Setting the lattice parameter b of Nb2PdS6 (single layer) by share of S replaced by Se

At which share of S replaced by Se does the lattice parameter b of Nb2PdS6 (single layer) come to 18.71 Å, within 0.05 Å? Calculations with PBEsol in SIESTA 5.4.2 answer this. Runs are available only at the following settings: 0, 16.7, 50, 83.3 and 100 %.

The first run, at 83.3 %, gives 18.61 Å. The value is too low, and the direction of change is not yet known. A second run at 50 % gives 18.39 Å. Drawing a straight line through the last two points puts the target near 98 %. The run at 100 %, the closest available setting, gives 18.85 Å. The results for the adjacent settings 83.3 % and 100 % enclose 18.71 Å, yet each lies outside the tolerance. The closest result belongs to 83.3 % and amounts to 18.61 Å. Joining the two results by a straight line gives an estimate of about 90 % for the target.